Finding the biaxial strain in the (0001) plane at which the volume per atom of Ti8Al4CN3 (P-3m1) is 13.4 Å³, within 0.1 Å³, took several PBEsol calculations in VASP 6.6.1, which I describe below. Runs are possible only at -2, -1, 0, +1 and +2 %, so that is the set of settings to choose from.

To begin with I tried +1 %, which gave 13.2 Å³. Since the value was too low and stretching a crystal usually gives it more volume, the sensible next step was +2 %. It gave 13.4 Å³. Since this lies within the tolerance, the search was complete after two runs.